**Which biaxial strain in the (0001) plane gives AlBN2 (R3m) the wanted phonon-limited electron mobility at 300 K**

At which biaxial strain in the (0001) plane does the phonon-limited electron mobility at 300 K of AlBN2 (R3m) reach 292 cm²/(V s), within 6 cm²/(V s)? We answer this with PBEsol calculations in Quantum ESPRESSO. Mobilities combine HSE06 bands (VASP) with GGA electron–phonon couplings (Quantum ESPRESSO). Only the settings -1.6, -0.8, 0, +0.8 and +1.6 % are available for runs.

Starting at 0 %, the result is 268 cm²/(V s). The result lies below the target. To find the direction, a second run at -1.6 % follows, giving 308 cm²/(V s). A straight line through the two latest runs hits the target near -0.96 %, so the next run is at -0.8 %. It gives 293 cm²/(V s). With this result inside the tolerance, the search is complete.